Among 14 crystals of space group P2/m, one is sought whose transverse speed of sound is 2.45 km/s within 0.10 km/s. Calculations with MACE-MPA-0 in MACE are run on one candidate after another.

For guidance, here is the known mean atomic mass of each candidate.

```
candidate   mean atomic mass (u)
MnFe3NiPt3                 108.3
TaNb2VO8                    45.5
Ta2W2CN                    125.9
ZrNb3                       92.5
Hf2TiWN4                    80.6
ZrHfTi2N4                   52.7
TiNb3                       81.6
NbCrMo2N4                   49.1
TiTa5Ru6                   129.9
MnRhP4                      47.0
MgZn4CdO6                   41.2
HfNb3                      114.3
ZnSnPb2Te4                 138.6
Zr2HfN3                     67.2
```

Earlier results for crystals of space group P2/m show that those with a higher mean atomic mass mostly have a lower transverse speed of sound. We use this to choose the next candidate.

The first candidate is NbCrMo2N4. Its transverse speed of sound comes out at 4.35 km/s. The result is too high. We move to MnFe3NiPt3, whose mean atomic mass is higher at 108.3 u, and get 2.51 km/s. Found it after two runs. The search ends.